This section searches 12 crystals of three elements for a crystal with a minimum direct gap of 1.415 eV, to within 0.200 eV. Each candidate in turn is calculated in SIESTA with PBE+D3(BJ).

As a starting point, the formation energy of each candidate is taken from earlier calculations and shown in the table.

```
candidate,structure,formation energy (eV/atom)
In2SeS,P3m1,-0.5717
LiGaCl4,C2/m,-1.5090
Mg7Se6S,Imm2,-1.2753
MgZnO2,R3m,-2.0952
Na6BiSb,P-6m2,-0.4395
LiGaF4,R-3m,-2.8173
ZnSn3O4,Pmm2,-1.2440
MgHgS10,C2/m,-0.1818
Al2SbAs,P3m1,-0.2223
Mg3Zn2S5,Immm,-1.3514
Ga2CS,P3m1,-0.1219
Li2SO4,P2_1/c,-1.8556
```

Among crystals of three elements, a higher formation energy has mostly gone together with a smaller minimum direct gap in earlier results, and the search makes use of this.

The first candidate is MgZnO2, whose minimum direct gap comes out at 1.635 eV.

The result lies above the target. The next candidate therefore has a higher formation energy, namely Li2SO4 at −1.8556 eV/atom, and gives 6.037 eV.

Against expectation, the calculation for Li2SO4 leads away from the target. Since the formation energy does not account for everything, more candidates have to be tried. With the last value too high, Ga2CS is taken next, as its formation energy (−0.1219 eV/atom) is higher. The calculation yields 1.324 eV.

Since this falls within the tolerance, the search is complete and this crystal is the answer.